This entry seeks, among 8 crystals of space group P6_3/mmc, one with a maximum zone-centre phonon frequency without LO shift of 628 cm⁻¹, within 30 cm⁻¹. The maximum zone-centre phonon frequency without LO shift is calculated for one candidate at a time with PBEsol in Quantum ESPRESSO.

The table lists the mean nearest-neighbour distance for each candidate, known from earlier calculations.

| candidate | mean nearest-neighbour distance (Å) |
|---|---|
| KNbO2 | 2.25 |
| Cs2S | 3.47 |
| Na2S | 2.83 |
| Rb2S | 3.32 |
| K2S | 3.16 |
| LiBC | 1.84 |
| LaAlO3 | 1.97 |
| AlW2N | 2.32 |

In earlier results for crystals of space group P6_3/mmc, crystals whose mean nearest-neighbour distance is larger mostly had a lower maximum zone-centre phonon frequency without LO shift. The search follows this rule within the family.

For Na2S, the first candidate, the calculation gives 273 cm⁻¹.

The value is below the target. A candidate with a smaller mean nearest-neighbour distance, KNbO2 at 2.25 Å, gives 664 cm⁻¹.

The last two points, taken on a straight line, suggest a mean nearest-neighbour distance of about 2.30 Å. The best remaining match is AlW2N, with 2.32 Å, and its result is 610 cm⁻¹.

The search ends here, since this crystal meets the target of 628 cm⁻¹.